At which biaxial strain in the (001) plane does the density of NbWO4 (Cmmm) come to 8.19 g/cm³, within 0.02 g/cm³? This is answered with calculations in VASP 6.6.1, using PBEsol. Runs can be carried out at 0, +1.2, +2.4 and +3.6 % and at no other settings.

The search starts at 0 %. The result is 8.32 g/cm³. At this point the value is too high. The relevant fact is that stretching a crystal usually lowers its density. This points to +1.2 % as the next setting. The run gives 8.20 g/cm³. This is within the tolerance of the target. The search stops here.